Among 11 crystals that contain sulfur, I looked for one with a band gap of 3.185 eV (within 0.100 eV), calculating candidates one by one with HSE06 in VASP.

The candidates and their known mean atomic masses are as follows.

| candidate | structure | mean atomic mass (u) |
|---|---|---|
| GaInAg2S4 | I-42m | 66.1 |
| MgZn2CdS4 | I-42m | 49.5 |
| InAgSeS | R3m | 83.4 |
| Mg2Zn3Se4S | R3m | 59.3 |
| Be8S7O | Imm2 | 19.5 |
| RbKS | P4/nmm | 52.2 |
| AlAgSeS | I2_12_12_1 | 61.5 |
| Ca6SeS5 | P-62m | 40.0 |
| MgPb2SeS2 | P-3m1 | 97.0 |
| CdCu2GeS4 | I-4 | 55.0 |
| Al2TeS | P4/mmm | 53.4 |

Earlier results for crystals that contain sulfur show that those with a higher mean atomic mass mostly have a smaller band gap, and this is used to guide the choice of candidates. The first candidate is Ca6SeS5, with a calculated band gap of 3.593 eV. Since the result is above the target, I chose a crystal with a higher mean atomic mass, namely RbKS (52.2 u), which gave 3.109 eV. This crystal is accordingly the one that was being looked for, and no further candidates need to be examined.